**Screening films with (100) faces for a given ionisation energy**

Which of these 12 films with (100) faces has an ionisation energy of 6.141 eV, within 0.100 eV? We calculate the ionisation energy with PBE in Quantum ESPRESSO, one candidate at a time. Before starting, it helps to look at what is already known. The mean nearest-neighbour distance of each candidate has been calculated before and is given below.

\begin{tabular}{lrrr}
\hline
candidate & crystal structure & film & mean nearest-neighbour distance (Å) \\
\hline
CuBiSCl2(100) & Cmcm & 6.0 Å & 2.42 \\
Pt3Ge2(100) & Cmcm & 3.5 Å & 2.40 \\
NaBiSeS(100) & Pmn2\_1 & 6.3 Å & 2.73 \\
HfGeO4(100) & I-4m2 & 3.9 Å & 1.88 \\
In2SeS(100) & Pmn2\_1 & 8.2 Å & 2.54 \\
MgGeN2(100) & Pna2\_1 & 13.9 Å & 1.89 \\
Si5Ge3C2(100) & I-4m2 & 3.6 Å & 2.08 \\
In5As2P3(100) & I-4m2 & 8.6 Å & 2.59 \\
ZnSnO3(100) & C2/m & 18.9 Å & 1.98 \\
SnSiO4(100) & P-42\_1m & 9.1 Å & 1.77 \\
LuYV2O8(100) & I-4m2 & 7.1 Å & 1.79 \\
CaZrO3(100) & Pnma & 5.8 Å & 2.05 \\
\hline
\end{tabular}

Earlier results for films with (100) faces show that those with a larger mean nearest-neighbour distance mostly have a lower ionisation energy. We use this to guide the choice.

We start with HfGeO4(100). Its ionisation energy is 7.819 eV.

To bring the result down, we pick a crystal with a larger mean nearest-neighbour distance, namely Pt3Ge2(100) at 2.40 Å. The calculation gives 4.987 eV.

Fitting a straight line through the last two points, we aim for a mean nearest-neighbour distance of about 2.19 Å. That leads us to Si5Ge3C2(100) (2.08 Å), which gives 4.442 eV.

The result for Si5Ge3C2(100) moved away from the target, against the rule of thumb. So mean nearest-neighbour distance is not all that counts, and we carry on with the search. We fell short, so next comes ZnSnO3(100), whose mean nearest-neighbour distance of 1.98 Å is smaller. Its result is 6.090 eV.

That is within the tolerance, so this crystal is the one we wanted.